A target mean nearest-neighbour distance for NiICl (single layer): search over the biaxial strain in its plane

The biaxial strain in its plane is sought at which the mean nearest-neighbour distance of NiICl (single layer) reaches 2.5099 Å, within 0.0020 Å. This is answered by calculations with PBEsol in Quantum ESPRESSO. Runs are possible only at -1.2, 0, +1.2 and +2.4 %.

At +2.4 %, a first value of 2.5241 Å is obtained. +1.2 % is chosen next. The reason is that the current value is too high and stretching a crystal usually moves its atoms apart. The run at +1.2 % gives 2.5101 Å. The tolerance is met, so no further runs are needed.